Which of 14 crystals of space group R3 has a band gap of 3.9 eV, within 0.2 eV? I calculated the band gap for one candidate at a time, using AM05 in VASP. Previous calculations provide the mean nearest-neighbour distance for all candidates, as follows:

| candidate | mean nearest-neighbour distance (Å) |
|---|---|
| SrSiAs | 2.6808 |
| NaNb2CuO6 | 1.9548 |
| Li2HfMoO6 | 1.9364 |
| NaNb2AgO6 | 1.9937 |
| YAlIn2O6 | 2.0108 |
| AlGa2InO6 | 1.9371 |
| Na2VBiO6 | 2.0007 |
| LaAlGa2O6 | 1.9738 |
| SrSiSb | 2.7644 |
| SrSiP | 2.6159 |
| Li7TaO6 | 1.9322 |
| ScAlGa2O6 | 1.9265 |
| NaNb2HO6 | 1.7724 |
| Sc2AlInO6 | 1.9810 |

For crystals of space group R3, earlier results show a smaller band gap mostly in those with a larger mean nearest-neighbour distance. The search follows this.

The first candidate is Li2HfMoO6, with a band gap of 3.2 eV. The value is too low, so a smaller mean nearest-neighbour distance is needed. ScAlGa2O6, at 1.9265 Å, gives 3.7 eV. This crystal is the one being sought, so the search ends after two runs.